Which of 14 crystals of space group Pmm2 has a minimum direct gap of 2.916 eV, within 0.090 eV? To find out, I calculated the minimum direct gap for one candidate at a time. I used LAK in VASP 6.6.1.

Earlier calculations give the mean nearest-neighbour distance for every candidate. We collect them in the following table.

| candidate | mean nearest-neighbour distance (Å) |
|---|---|
| AlIn3As2P2 | 2.53 |
| Sr2TiSnO6 | 2.13 |
| SrPbPBr | 2.86 |
| Al4As3P | 2.43 |
| Al4SbAs3 | 2.51 |
| MgZn3Se4 | 2.50 |
| In3BAs2P2 | 2.35 |
| BaPbPBr | 2.95 |
| ZrHfGe2O6 | 2.05 |
| ZrSn2Pb3O9 | 2.15 |
| KYSO | 2.43 |
| MgHgTeSe | 2.71 |
| Mg2TiSnO6 | 1.94 |
| ZrHfPb2O6 | 2.14 |

Earlier results for crystals of space group Pmm2 show a trend. Those with a larger mean nearest-neighbour distance mostly have a smaller minimum direct gap. We use this to guide the choice.

1. The first crystal to be calculated is ZrHfGe2O6. It gives 2.358 eV.
2. This is too low. The next choice is Mg2TiSnO6, which has a smaller mean nearest-neighbour distance of 1.94 Å. Its result is 2.903 eV.

The result lies within the tolerance. This crystal is the answer, found after two runs.